Which of 15 crystals that contain nitrogen comes to a Young's modulus of 361.9 GPa, within 10.0 GPa, is found by calculating the candidates one after another with PBEsol in GPAW.

Earlier calculations already provide the formation energy of each candidate, as listed below.

| candidate | structure | formation energy (eV/atom) |
|---|---|---|
| YAl2InN4 | P2/m | -0.9375 |
| ZnSiN2 | R3m | -0.5763 |
| HfGeN2 | P4/mmm | -0.6528 |
| MgSnN2 | P3m1 | -0.3274 |
| NaSnN | P6_3mc | -0.1651 |
| ScAlIn2N4 | P2/m | -0.6551 |
| InN | NiAs type | 0.3278 |
| Sc3InN4 | P4/mmm | -1.4864 |
| AlNO4 | I-4 | -1.1029 |
| Al4CN2O | I-42m | -1.3191 |
| Sn3N4 | Fd-3m | 0.0523 |
| Zr2HfN3 | P-3m1 | -1.9464 |
| Y3InN | Pm-3m | -1.1413 |
| Sc5InN6 | P4/mmm | -1.6848 |
| BN | zinc blende | -1.3561 |

For crystals that contain nitrogen, earlier results suggest a useful rule: where the formation energy is higher, the Young's modulus is mostly lower. This helps decide which candidate to try. For ZnSiN2, tried first, the Young's modulus is 238.9 GPa. Too low, so we move to a lower formation energy. The choice is AlNO4, whose formation energy is -1.1029 eV/atom, and its result is 68.6 GPa. The result for AlNO4 moved away from the target, against the rule of thumb, so the formation energy is not all that counts. The search goes on. To bring the value up toward the target, we take Zr2HfN3, with a lower formation energy of -1.9464 eV/atom. Its result is 417.1 GPa. Following a straight line through the latest pair of results gives a formation energy of about -1.8128 eV/atom. At -1.6848 eV/atom, Sc5InN6 is the closest candidate left, and it gives 361.5 GPa. That result lies within the tolerance, which makes this crystal the one being sought. The search ends after four runs.